Calculations with PBE in VASP are used to find the biaxial strain in the (110) plane at which KInTe2 (I4/mcm) has a volume per atom of 36.271 Å³, to within 0.100 Å³. At settings other than 0, +1.5, +3 and +4.5 %, no runs could be done.

Starting at +4.5 % gives a value of 38.712 Å³. Up to this point the value was too high. It is known that stretching a crystal usually gives it more volume, so the search moved to +1.5 % and obtained 37.038 Å³.

A straight line through the last two runs reaches the target at about +0.1 %. The nearest available setting is 0 %, which gives 36.243 Å³. The difference from the target is within the tolerance, and the search was complete after three runs.